# Finding a target density of states near the Fermi level among crystals that contain tin

Which of 10 crystals that contain tin has a density of states near the Fermi level of 1.547 states/eV per atom, within 0.020 states/eV per atom? The density of states near the Fermi level is calculated for one candidate at a time, with BEEF-vdW in VASP.

The following table gives the mean nearest-neighbour distance of the candidates, as obtained in earlier calculations.

| candidate | structure | mean nearest-neighbour distance (Å) |
|---|---|---|
| CuPd2Sn | Heusler | 2.76 |
| AlCu2Sn3 | Fmm2 | 2.80 |
| BaAl2SnO6 | P4/mmm | 2.04 |
| Pd3Sn | Fm-3m | 2.80 |
| RuSn2 | I4/mcm | 2.83 |
| RhSn | P2_13 | 2.73 |
| Ni3Sn | P6_3/mmc | 2.59 |
| Cu2HgSnTeSeS2 | Cm | 2.47 |
| Ti3Sn | Cu3Au type | 2.95 |
| Fe2CoSn | F-43m | 2.60 |

For crystals that contain tin, earlier results indicate that a larger mean nearest-neighbour distance mostly goes with a higher density of states near the Fermi level, and the choice of candidates is guided by this.

The first candidate is BaAl2SnO6, and its density of states near the Fermi level comes out as 0.297 states/eV per atom. The value is below the target, which points to a larger mean nearest-neighbour distance. Accordingly, RuSn2 (mean nearest-neighbour distance 2.83 Å) is calculated and gives 0.710 states/eV per atom. The result falls short of the target. The next candidate therefore has a larger mean nearest-neighbour distance: Ti3Sn (2.95 Å), which gives 1.547 states/eV per atom. This crystal is therefore the one that was sought, and the search ends here.